Which of 8 crystals of space group R3m that contain sulfur has a formation energy of −0.24 eV/atom, within 0.03 eV/atom? The formation energy is calculated for one candidate at a time, with MACE-MPA-0+D3(BJ) in MACE 0.3.16. Values of the volume per atom from earlier calculations are available for all candidates and are listed below.

| candidate | volume per atom (Å³) |
|---|---|
| Zn2Be3Cd2S7 | 18.4 |
| MoS2 | 17.5 |
| Sb4Te3S3 | 27.5 |
| As4Te3S3 | 24.6 |
| Mg2Pb3SeS4 | 22.9 |
| InCdSbS | 30.0 |
| Ga2In2Te3S | 29.4 |
| Bi4Te3S3 | 29.6 |

The choice is guided by earlier results for crystals of space group R3m that contain sulfur, which show that those with a larger volume per atom mostly have a higher formation energy.

The search opens with MoS2. Its formation energy is −0.99 eV/atom. Too low. We move to a larger volume per atom and take Sb4Te3S3, whose volume per atom is 27.5 Å³. The result is −0.25 eV/atom. After two runs, Sb4Te3S3 is found to have −0.25 eV/atom, which meets the target of −0.24 eV/atom.